We search 14 crystals that contain nitrogen for a minimum direct gap of 4.9 eV, allowing a deviation of 0.2 eV. The calculations, one candidate at a time, use r2SCAN in GPAW. All calculations start from structures that were relaxed with PBE in a previous step. The mean atomic mass of every candidate is known in advance and is given in the following table.

\begin{tabular}{lr}
\hline
candidate & mean atomic mass (u) \\
\hline
MgSiN2 (P-6m2) & 20.10 \\
Al3InP2N2 (Pm) & 35.72 \\
AlBN2 (P3m1) & 16.45 \\
ScInN2 (P4/mmm) & 46.95 \\
AlGa2P2N (Imm2) & 40.40 \\
CsRbHf2Cu2N4 (I-42m) & 75.85 \\
AlGaIn2N4 (Pm) & 47.80 \\
YBe2N2Cl (P-6m2) & 28.40 \\
Y2ScAsN4 (Pmm2) & 44.21 \\
LiAlSi2N4 (I-4) & 18.27 \\
AlGa5N6 (Cm) & 38.30 \\
InB3N4 (P-43m) & 25.41 \\
Si3N4 (I-43d) & 20.04 \\
YScAlN3 (P3m1) & 33.81 \\
\hline
\end{tabular}

The choice of candidates is guided by earlier results for crystals that contain nitrogen, in which a higher mean atomic mass mostly comes with a smaller minimum direct gap. We start with CsRbHf2Cu2N4, whose minimum direct gap comes out as 1.0 eV. Too low. A crystal with a lower mean atomic mass should bring us closer, so we try AlGa2P2N with 40.40 u, which gives 0.7 eV. The rule of thumb fails for AlGa2P2N, whose result lies further from the target than before. The mean atomic mass alone does not settle the matter, and we carry on. Because the value is below the target, we look for a lower mean atomic mass and take AlBN2 (16.45 u). Its result is 5.5 eV. A straight line through the last two results puts the target at a mean atomic mass of about 19.44 u. Of the candidates left, Si3N4 is closest, at 20.04 u. It gives 4.9 eV. That makes this crystal the one sought, and no further candidates need to be checked.